Which share of In replaced by Ga brings the volume per atom of InSb (zinc blende) to 30.8 Å³? We accept results within 0.3 Å³. Each run is done with the unnamed code at the PBEsol level. Runs can be done at 0, 37.5, 62.5, 87.5 and 100 % and nowhere else. Any answer has to come from one of these settings.

We start at 100 %. The result is 28.6 Å³. Run one sat at the edge of the available settings. The value it gave was too low. So the search can only move one way from here. Next up is 87.5 %, which gives 29.3 Å³. From a linear estimate, the target lies at about 61 %. We pick 62.5 %, the nearest available setting, and get 30.8 Å³. That is close enough to 30.8 Å³. We stop after three runs.

The table below lists every run described above, in the order it was made.

```
share replaced (%)  volume per atom (Å³)
100                                 28.6
87.5                                29.3
62.5                                30.8
```